Target: a density of states near the Fermi level of 0.575 states/eV per atom for Ni3Se4 (C2/m), within 0.004 states/eV per atom. Variable: biaxial strain in the (010) plane. Method: LAK in VASP 6.6.1. The crystal structures were relaxed beforehand with a different method, PBE. The calculations can be done at 0, +1.5, +3 and +4.5 % and at no other setting.

Start at 0 %. Result: 0.551 states/eV per atom. The first run used a setting at one end of the range. Its result was too low. Only settings on one side remain. The next run uses +1.5 % and gives 0.575 states/eV per atom. The result is close enough to the target 0.575 states/eV per atom. No further run is needed.